Which of the 10 crystals of three elements has a minimum direct gap of 1.8 eV, give or take 0.1 eV? I checked one candidate at a time with vdW-DF3-opt2 calculations in Quantum ESPRESSO.

Earlier calculations already give the volume per atom of every candidate, listed below.

| candidate | structure | volume per atom (Å³) |
|---|---|---|
| MgAl2Se4 | R-3m | 24.17 |
| Ge2N2O | Cmc2_1 | 13.83 |
| LiIO3 | P6_3 | 12.86 |
| ZrHfO4 | P-4m2 | 11.18 |
| AlIn2P3 | Imm2 | 23.97 |
| SiPb2O4 | I4/mmm | 12.82 |
| ZrSi5N8 | I-4 | 10.64 |
| MgH6C2 | P2_1/c | 8.40 |
| NaGaS2 | I-42d | 22.63 |
| Ge3Te2Se | P3m1 | 25.78 |

For crystals of three elements, previous results suggest that the volume per atom and the minimum direct gap mostly move in opposite directions. Candidates with a larger volume per atom should therefore have a smaller minimum direct gap, and I chose on that basis.

I started with MgH6C2, which gave 3.5 eV.

To bring the value down, I chose LiIO3, with a larger volume per atom of 12.86 Å³, and it gave 3.3 eV.

The value was above the target. Going to a larger volume per atom meant NaGaS2, at 22.63 Å³, which gave 2.4 eV.

With the result too high, Ge3Te2Se came next because of its larger volume per atom (25.78 Å³). It gave 0.6 eV.

Drawing a straight line through the last two points suggests a volume per atom of roughly 23.68 Å³. The closest remaining candidate is AlIn2P3, at 23.97 Å³, which gave 1.1 eV.

Unfortunately, the search ended without finding it. What the results and the search rule point to is a volume per atom between 22.63 Å³ and 23.97 Å³, and there is no untested candidate left in that range. The closest value was that of NaGaS2, at 2.4 eV.